The formation energy of In8Te2Se3S3 (P3m1) is to be brought to -0.690 eV/atom, with a tolerance of 0.010 eV/atom, by varying the share of In replaced by Al. All values are obtained from LDA calculations in CP2K. It is assumed that runs are possible at 0, 12.5, 50, 75 and 100 % and at no other settings.

The search is begun at 12.5 %, where -0.494 eV/atom is found.
This is too high, and from a single run the direction of the next step cannot be known. A second run is therefore made at 0 %, giving -0.475 eV/atom.
Since the previous step was in the wrong direction, 50 % is tried next. The result is -0.562 eV/atom.
The change was in the right direction but too small. A run at 100 %, further along, yields -0.683 eV/atom.
This is within the tolerance, and the search is ended.